This section looks for a transverse speed of sound of 4.611 km/s, within 0.100 km/s, among 12 crystals of space group P4/mmm. We compute the transverse speed of sound of each candidate separately, with PET-OMat-S in UPET 0.3.1.

The volume per atom of each candidate is known from earlier calculations. The values are listed below.

```
candidate   volume per atom (Å³)
La2TiGaO6                 12.232
Fe9Co5Ni2                 11.513
ZrAlC2                    11.736
CaSn2Pb                   28.278
TaVFe2                    12.918
ScAl2GaN4                  9.676
TiMn2Co4Sb                13.014
FeCoNi6                   10.903
VNi2RuSi8                 14.162
Sn2TeS                    29.294
Sr2VAlO6                  11.432
LaGa5Pt                   20.296
```

Among crystals of space group P4/mmm, earlier results link a larger volume per atom to a lower transverse speed of sound in most cases. This guides the search.

First comes CaSn2Pb. Its result is 1.635 km/s.

Too low. The next candidate should have a smaller volume per atom. Sr2VAlO6, at 11.432 Å³, gives 4.513 km/s.

This meets the target of 4.611 km/s, so the search ends here.